We seek the strain along [001] under uniaxial stress at which Ta2MoC3 (C2/m) has a transverse strain of 0.45 % (tolerance 0.04 %). The transverse strain is calculated with PBEsol, using VASP 6.6.1. The runs are restricted to -1.5, -0.75, +0.75 and +1.5 %, and no other settings are available.

We start at -0.75 % and obtain 0.19 %. The current result is too low. Given that a crystal that is stretched in one direction usually shrinks across it, -1.5 % is the sensible next choice, and it yields 0.42 %. This falls within the tolerance, which ends the search.